# Mean nearest-neighbour distance across crystals that contain vanadium and choice of a crystal with the wanted value

Calculations with SevenNet-l3i5 (SevenNet 0.13.0) were run on one candidate after the other to find which of 13 crystals that contain vanadium has a mean nearest-neighbour distance of 1.9455 Å, with a tolerance of 0.0200 Å. The table that follows gives the mean atomic mass of each candidate, known in advance.

```
candidate	structure	mean atomic mass (u)
VMoC2	R-3m	42.73
Ba2VBiN4	P4mm	73.83
VSiSnC	P3m1	52.44
Zr2VN3	Immm	45.90
VMn2Al	Heusler	46.95
La2V2O9	C2/m	40.28
VNi2	Immm	56.11
VCo2PdSi2	P2_1/m	55.23
TaNbV2O10	P4	38.27
TiV3O8	Cmmm	27.39
VWCN	Pmm2	65.20
ZrVC	R3m	51.39
ZrV3Si8	Cm	39.06
```

For crystals that contain vanadium, earlier results indicate that the mean nearest-neighbour distance is mostly larger where the mean atomic mass is higher. This relation was used to choose candidates.

The first candidate is VMn2Al, with a calculated mean nearest-neighbour distance of 2.5173 Å.

Too high. A crystal with a lower mean atomic mass is chosen, TiV3O8 (27.39 u), and gives 1.9273 Å.

This matches 1.9455 Å within the tolerance, and the search ends with this crystal.